Selection of a crystal of prescribed minimum direct gap from crystals of three elements

Which of 9 crystals of three elements has a minimum direct gap of 1.00 eV (tolerance 0.10 eV)? Candidates are evaluated sequentially with PBE in CP2K. Input structures were relaxed with r2SCAN in a separate step.

The candidates and their known mean atomic mass:

```
candidate  structure  mean atomic mass (u)
ZnSiO3            Cm                  28.3
Mg3Zn5Se8         Pm                  64.5
WBi2O6          Cmce                  77.5
NaBF4           Cmcm                  18.3
LiTaN2          R-3m                  54.0
Zr3HfSe8          P1                  90.3
AlGa2Sb3        P3m1                  88.6
ZnCdSe2         P3m1                  83.9
LuGaO3           R3c                  58.5
```

The selection is guided by earlier results for crystals of three elements: in these, the minimum direct gap mostly falls as the mean atomic mass rises.

1. The first candidate, LuGaO3, gives a minimum direct gap of 3.66 eV.
2. Since the result is too high, the next candidate has a higher mean atomic mass. ZnCdSe2, with 83.9 u, gives 0.61 eV.
3. A straight line through the last two results places the target at a mean atomic mass of about 80.7 u. The closest remaining candidate is WBi2O6 (77.5 u), which gives 0.98 eV.

With this result, the crystal matching the target of 1.00 eV is found.